Using rev-vdW-DF2 in CP2K, runs on AlGaCdS4 (I-4) are made at several values of biaxial strain in the (110) plane until the band gap comes to 2.227 eV, within 0.009 eV. The accessible settings are limited to -3, -2, -1 and 0 %, and the answer is therefore confined to these values.

The first run, at -1 %, gave 2.252 eV. The value exceeds the target, and one run alone does not indicate the direction. A second run at -2 % gave 2.207 eV. No available setting gives a result within the tolerance. The two settings on either side of the target of 2.227 eV are -2 % and -1 %, and the closer of them is -2 %, which gave 2.207 eV. Linear interpolation between their results indicates a setting of about -1.6 %.